For GaSb (zinc blende), the volume per atom depends on the pressure. We look for the setting that gives 25.557 Å³, within 0.100 Å³, using r2SCAN+D4 in VASP. Runs can only be made at 0, 2, 4, 6 and 8 GPa.

At 0 GPa, the starting point, the value comes out as 28.456 Å³. Here the result is too high. Since pressure lowers the volume per atom, we can tell where to look rather than guess. The next run uses 4 GPa, and it yields 26.745 Å³. A straight line through the last two runs reaches the target at about 6.8 GPa. The nearest available setting is 6 GPa, which gives 26.081 Å³. From the last two points, a straight line predicts the target at roughly 7.6 GPa. At 8 GPa, the nearest available setting, we get 25.489 Å³. That value is near enough to the target, so we stop after four runs.